We seek the share of Ge replaced by Ti that brings the refractive index of Ge2N2O (Cmc2_1) to 2.122, within 0.020, using PBEsol calculations in VASP. The admissible settings are 0, 25, 50, 75 and 100 %, and no others.

Starting at 0 %: 2.026. The starting setting was at one end of the range, and it fell short. Hence only settings on the opposite side are left, and 50 % is tried next, giving 2.217. A straight line through the last two runs reaches the target at about 25 %. The nearest available setting is 25 %, which gives 2.125. This is within the tolerance, and the search ends.